# Finding a target band gap among crystals that contain caesium

Among 10 crystals that contain caesium, the search looks for one with a band gap of 4.415 eV (within 0.200 eV). Each candidate is calculated separately with RPBE in VASP 6.6.1. The geometries were not relaxed with the method used for the values here, but with PBEsol. The table below lists the mean atomic mass of each candidate, which was known before the search began.

```
candidate                  mean atomic mass (u)
CsAlSiO4 (P1)                             36.00
Cs2LiYCl6 (Fm-3m)                         57.44
Cs2PtH6 (Fm-3m)                           51.88
CsAlSiO4 (C2)                             36.00
Cs2AuAsBr6 (Fm-3m)                       101.71
CsSrBr3 (Pnma)                            92.05
CsTiI2Cl (P4/mmm)                         94.01
CsTiICl2 (P4/mmm)                         75.72
CsAlSiO4 (Pnc2)                           36.00
CsTiI3 (cubic perovskite)                112.30
```

Within crystals that contain caesium, previous results show an opposite trend between the two properties: as the mean atomic mass increases, the band gap mostly decreases. The next candidate is chosen with this in mind.

For the first candidate, CsTiICl2, the calculation gives 0.000 eV.

That is below the target. The next candidate therefore has a lower mean atomic mass: CsAlSiO4 (P1), at 36.00 u, which gives 4.310 eV.

This is the crystal that was looked for, found after two runs.